This search looks for the strain along [010] under uniaxial stress giving Ba2LaNbO6 (C2/m) a density of 6.26 g/cm³, with a tolerance of 0.01 g/cm³. Each run is a vdW-DF-C09 calculation in SIESTA. Worth bearing in mind that runs are limited to -1, 0, +1 and +2 %.

A first calculation at +2 % comes out at 6.20 g/cm³.

Current result too low. Physically, stretching a crystal usually lowers its density. That points towards +1 %, which returns 6.23 g/cm³.

On a straight line through the last two results, the target would lie at about 0.0 %. The nearest setting to hand is 0 %. It gives 6.26 g/cm³.

Inside the tolerance, so no further runs are needed. Three runs in all.

Table of runs below, listed in the order they were carried out.

```
strain (%)  density (g/cm³)
2                      6.20
1                      6.23
0                      6.26
```